Search over biaxial strain in the (001) plane for a chosen effective hole mass of Si3GeO8 (Cmmm)

The task is to find the biaxial strain in the (001) plane at which the effective hole mass of Si3GeO8 (Cmmm) reaches 1.30 mₑ, within 0.01 mₑ. Each run is a PBEsol calculation in VASP. Runs are available only at the following settings: -1.5, 0, +1.5 and +3 %.

A first calculation at 0 % gives 1.24 mₑ. Too low, but a single run cannot show which way to move. The second run, at +3 %, yields 1.36 mₑ.

From the last two runs, a linear estimate places the target at about +1.5 %. At +1.5 %, the nearest setting available, the result is 1.30 mₑ. That lies within the tolerance, which ends the search.